For SiC (Pm-3n), the pressure is sought at which the width of the top valence band comes to 2.13 eV, with a tolerance of 0.01 eV. Each run uses PBE as implemented in the unnamed code. The available runs are restricted to the settings -2, -1, 0, 0.7, 1.5, 5, 7.5 and 10 GPa.

The first run, at 0 GPa, gives 2.16 eV.

The result lies above the target. To establish the direction, a second calculation is carried out at -1 GPa, which yields 2.15 eV.

The last two results, joined by a straight line, reach the target at roughly -3.00 GPa. At -2 GPa, the nearest available setting, the result is 2.13 eV.

The value is within the tolerance of the target, so the search stops here, after three runs in total.